The question was which of 10 crystals that contain sodium would reach an elastic constant C11 of 250.55 GPa, to within 10.00 GPa. To answer it, the elastic constant C11 was calculated for one candidate after another with MACE-MPA-0, using MACE.

Earlier calculations had given the formation energy for each candidate, as shown in the following table.

| candidate | structure | formation energy (eV/atom) |
|---|---|---|
| NaZnP | P4/nmm | −0.422 |
| NaLiIr2O6 | R3 | −1.185 |
| NaYBiI | P4/mmm | −0.957 |
| NaBiSe2 | R3m | −0.583 |
| NaTaO3 | R3c | −2.812 |
| NaCu3SO | R3m | −0.546 |
| NaTa2BiO6 | Fm-3m | −2.332 |
| NaTi2AsC | P4mm | −0.394 |
| NaScZr2O6 | Fm-3m | −2.777 |
| Na2InSn | P6_3/mmc | −0.143 |

For crystals that contain sodium, earlier results had shown that a higher formation energy mostly went with a lower elastic constant C11. The next candidate was chosen with this in mind. First, NaZnP was calculated, giving an elastic constant C11 of 90.10 GPa. Because the result was too low, the search turned to a lower formation energy. NaLiIr2O6, with a formation energy of −1.185 eV/atom, gave 254.14 GPa. Since this was close enough to 250.55 GPa, this crystal was the one looked for and the search ended after two runs.